We searched 15 crystals that contain scandium for a heat capacity at 300 K of 20.6 J/(K·mol of atoms) within 0.3 J/(K·mol of atoms), running PET-OMAD-S in UPET 0.3.1 on one candidate at a time. Values of volume per atom for all candidates were already available from earlier calculations:

| candidate | volume per atom (Å³) |
|---|---|
| ScNi2Sn (Heusler) | 14.705 |
| Mg3ScB8 (P6/mmm) | 9.554 |
| ScAl2N3 (P3m1) | 11.687 |
| ScH2 (fluorite) | 8.787 |
| ScCu (CsCl type) | 16.529 |
| Y2ScGaN4 (R-3m) | 12.234 |
| YScB4 (Pmmm) | 10.867 |
| YSc2InN4 (R-3m) | 12.262 |
| Y3ScSb4 (Pm-3m) | 27.696 |
| YScTa2O8 (P2) | 12.025 |
| Sc3InN (Pm-3m) | 17.207 |
| ScAlRh2 (P4/mmm) | 14.541 |
| RbScSe2 (R-3m) | 26.640 |
| ScGaNi2 (Heusler) | 13.231 |
| Sc3PbB (Pm-3m) | 19.829 |

Among crystals that contain scandium, earlier results had shown that the heat capacity at 300 K was mostly higher where the volume per atom was larger. We used this to pick candidates.

The first candidate was Mg3ScB8, with a heat capacity at 300 K of 16.2 J/(K·mol of atoms).

Since the result was too low, we chose ScNi2Sn, with a larger volume per atom of 14.705 Å³. It gave 24.4 J/(K·mol of atoms).

From a straight line through the two latest results, the target lay near a volume per atom of 12.318 Å³. We took YSc2InN4, at 12.262 Å³, and obtained 20.4 J/(K·mol of atoms).

This was the crystal being looked for, and the search ended there.